This part of the work searches over share of O replaced by N for SiO2 (rutile) until its distance to the site's neighbours matches 1.824 Å to within 0.001 Å, using PET-OMat-S calculations in UPET 0.3.1. The available settings are 0, 6.25, 12.5 and 25 %, and nothing in between can be run.

We started at 0 % and got 1.796 Å. A value that is too low from the very end of the range narrows things down to one side. Our next run therefore used 6.25 %, and it returned 1.824 Å. That result falls inside the tolerance, which completes the search.